## Choosing the biaxial strain in the (11-20) plane for AlGaIn2O6 (P-6m2) to reach a set in-plane stress

We want to find the biaxial strain in the (11-20) plane at which AlGaIn2O6 (P-6m2) has an in-plane stress of 3.330 GPa, allowing a tolerance of 0.600 GPa. The calculations use LDA in CP2K 2026.2. The calculations are restricted to the following settings: -2, -1, +1 and +2 %.

The first run, at +2 %, gives 5.973 GPa.

With the value too high, the choice of the next setting follows from the fact that more stretching needs more tensile stress. Accordingly, -1 % is tried next, and it yields -2.945 GPa.

From a straight line through the latest two values, the target falls at roughly +1.1 %. Running the nearest setting, +1 %, gives 2.992 GPa.

The result is close enough to the target of 3.330 GPa, and the search stops after three runs.